### Selection among crystals of two elements by density

From a set of 11 crystals of two elements, a crystal with a density of 2.854 g/cm³ is sought, with a tolerance of 0.400 g/cm³. The density is computed for one candidate at a time using PBE in VASP.

The following table lists the candidates and their known mean atomic mass.

| candidate | mean atomic mass (u) |
|---|---|
| MgCd3 (P-6m2) | 90.4 |
| SrCl2 (fluorite) | 52.8 |
| BeAu2 (I4/mmm) | 134.3 |
| Fe3Ge (Cu3Au type) | 60.0 |
| ZrZn3 (Cu3Au type) | 71.8 |
| MgS (P3m1) | 28.2 |
| Fe4Co (I4/mmm) | 56.5 |
| V2W (cubic Laves) | 95.2 |
| Li3Al (I4/mmm) | 12.0 |
| CrS2 (I-42d) | 38.7 |
| NiGe (CsCl type) | 65.7 |

Among crystals of two elements, a higher mean atomic mass has mostly been found together with a higher density in earlier results, and the search is directed accordingly.

The first calculation is carried out for V2W and yields a density of 11.126 g/cm³.

The value lies above the target. The search therefore moves to MgS, whose mean atomic mass of 28.2 u is lower, and obtains 2.029 g/cm³.

On a linear estimate from the last two results, the target corresponds to a mean atomic mass of about 34.3 u. The candidate nearest to this is CrS2, at 38.7 u, and the calculation gives 2.609 g/cm³.

The value agrees with the target of 2.854 g/cm³ within the tolerance, so this crystal is the one being looked for.